Which of the crystals that contain gallium has the wanted bulk modulus?

Here we search among 8 crystals that contain gallium for one with a bulk modulus of 169.82 GPa, within 6.00 GPa. Each candidate is calculated in turn with PET-OMat-S+D3(BJ) in UPET. Earlier calculations provide the mean nearest-neighbour distance of every candidate. We collect them in the following table.

| candidate | structure | mean nearest-neighbour distance (Å) |
|---|---|---|
| Ga2Te5 | I4/m | 2.7157 |
| GaN | zinc blende | 1.9556 |
| Ga3In3Te2Se4 | Cm | 2.5621 |
| Ga3InTe4 | P3m1 | 2.6337 |
| AlGaIn2Sb3As | Amm2 | 2.6245 |
| NbGaO4 | I-4m2 | 1.9819 |
| Ga8Te2Se3S3 | Cm | 2.4471 |
| Al2Ga2InP5 | R3m | 2.3712 |

For crystals that contain gallium, earlier results suggest that the bulk modulus is mostly lower where the mean nearest-neighbour distance is larger. We let this guide the search.

We start with Al2Ga2InP5, which gives 79.18 GPa.

The value is too low. GaN has a smaller mean nearest-neighbour distance, namely 1.9556 Å, so it comes next, giving 174.62 GPa.

The value agrees with the target within the tolerance, and the search is complete after two runs.